### Locating the pressure at which TiVSi (R3m) reaches a target volume per atom

For TiVSi (R3m), we search for the pressure that brings the volume per atom to 14.683 Å³ within 0.060 Å³. Each run is a PBEsol calculation in GPAW 26.7.0. We can run the calculation at 0, 3, 6 and 12 GPa, and at no other setting.

Our starting point is 0 GPa, which gives 15.293 Å³. The result so far is too high, and pressure lowers the volume per atom. On that basis the search continues with 3 GPa, which returns 14.975 Å³. A straight line through the last two runs reaches the target at about 5.8 GPa. The nearest available setting is 6 GPa, which gives 14.688 Å³. That is close enough to the target of 14.683 Å³, and the search stops after three runs.